Choosing the pressure that gives Si3Ge5 (P3m1) its target maximum zone-centre phonon frequency without LO shift

Find the pressure that brings the maximum zone-centre phonon frequency without LO shift of Si3Ge5 (P3m1) to 503 cm⁻¹ within 2 cm⁻¹. Calculations use PET-MAD-S 1.6 in UPET 0.3.1. Only 0, 2, 4 and 6 GPa may be used as settings for the runs.

At 0 GPa the result is 475 cm⁻¹.

Since the first run was already at an end of the range and came out too low, all remaining settings lie on one side. 2 GPa is next and gives 489 cm⁻¹.

A straight line through the two latest results meets the target near 4.0 GPa, so the next run is at 4 GPa: 503 cm⁻¹.

That lies within the tolerance, and the search is complete after three runs.